For BN (wurtzite), which biaxial strain in the (0001) plane gives a density of 3.39 g/cm³, within 0.02 g/cm³? Each run is a PBEsol calculation in VASP 6.6.1. Only the following settings are available: -3, -1.5, 0, +1.5 and +3 %.

A first calculation at −1.5 % yields 3.60 g/cm³.

Because stretching a crystal usually lowers its density and the current value is too high, the next setting to try is 0 %. This yields 3.50 g/cm³.

A straight line through the last two runs reaches the target at about +1.6 %. The nearest available setting is +1.5 %. It gives 3.40 g/cm³.

The tolerance is met. The search stops here.

For reference, all runs are shown below in order of execution.

| strain (%) | density (g/cm³) |
|---|---|
| −1.5 | 3.60 |
| 0 | 3.50 |
| 1.5 | 3.40 |